# The band gap of crystals of space group P6_3: locating a target value

Which of the 15 crystals of space group P6_3 has a band gap of 3.699 eV? A result within 0.100 eV is accepted, and the band gap is obtained for each candidate separately from PBE calculations in VASP 6.6.1. The mean nearest-neighbour distance of each candidate is known from earlier calculations and is listed in the table below.

| candidate | mean nearest-neighbour distance (Å) |
|---|---|
| NaLiSO4 | 1.68 |
| NaInGeS4 | 2.37 |
| CsLiSO4 | 1.80 |
| SiSbAsO7 | 1.76 |
| LiIO3 | 1.89 |
| KAlGeO4 | 1.93 |
| NaAlSiO4 | 1.76 |
| RbAlSiO4 | 1.86 |
| Si3Sb4 | 2.66 |
| RbInSiO4 | 1.90 |
| La3AgSnS7 | 2.56 |
| LiAgSO4 | 1.70 |
| La3AgSiS7 | 2.44 |
| CsAlSiO4 | 1.87 |
| SnSiO4 | 1.68 |

For crystals of space group P6_3, earlier results indicate that the band gap is mostly smaller where the mean nearest-neighbour distance is larger. This trend is used in choosing the next candidate.

For Si3Sb4, taken first, the band gap comes out as 0.000 eV. The value lies below the target. A candidate with a smaller mean nearest-neighbour distance is therefore needed, and RbAlSiO4, with 1.86 Å, is calculated, giving 4.533 eV. A straight-line estimate gives a mean nearest-neighbour distance of approximately 2.01 Å for the target. Of the candidates left, KAlGeO4 lies nearest, at 1.93 Å, and a value of 3.714 eV is found. Since the target of 3.699 eV is met within the tolerance, this crystal is taken as the answer.